# Tuning the strain normal to the plane of Ni4B3 (C2/c) by biaxial strain in the (100) plane

For Ni4B3 (C2/c), the biaxial strain in the (100) plane is sought at which the strain normal to the plane equals -1.65 % to within 0.20 %. The runs use PET-OMAD-S in UPET 0.3.1. Calculations can be done at -3, -1.5, +1.5 and +3 % and at no other setting.

The search begins at -1.5 %, with a result of 1.26 %. It is known that a crystal that is stretched in a plane usually gets thinner across it. With the current value too high, the search continues at +3 %, which yields -2.15 %. With the target between the values at -1.5 % and +3 %, the setting +1.5 % is chosen next. It gives -1.11 %. Since +1.5 % and +3 % are neighbours and their results bracket -1.65 % without either falling within the tolerance, the search stops here. Of the two, +3 % is closer, at -2.15 %, and a straight line between them meets the target at about +2.3 %.